### HfTiPb2S6 (Pmm2) and pressure: a step-by-step search for a wanted band gap

This search asks which pressure gives HfTiPb2S6 (Pmm2) a band gap of 0.295 eV, with a tolerance of 0.009 eV. The answer comes from a series of calculations with PBEsol in SIESTA 5.4.2. For these calculations we started from crystal structures that had been relaxed with PBE. Only 0, 2, 4 and 6 GPa are available as settings for the runs, and any answer must be chosen from among them.

We begin with a first run at 0 GPa, which gives 0.485 eV.

Since the first run sat at the edge of the available settings and its value was too high, all remaining candidates lie on one side. Of these, 2 GPa comes next, and it gives 0.479 eV.

Since the direction was right but the distance too small, the next run is at 6 GPa, which yields 0.296 eV.

This is close enough to 0.295 eV to count as a match, so no further runs are needed. In total we made three runs.

The table below lists every run described above, in the order in which we carried them out.

| pressure (GPa) | band gap (eV) |
|---|---|
| 0 | 0.485 |
| 2 | 0.479 |
| 6 | 0.296 |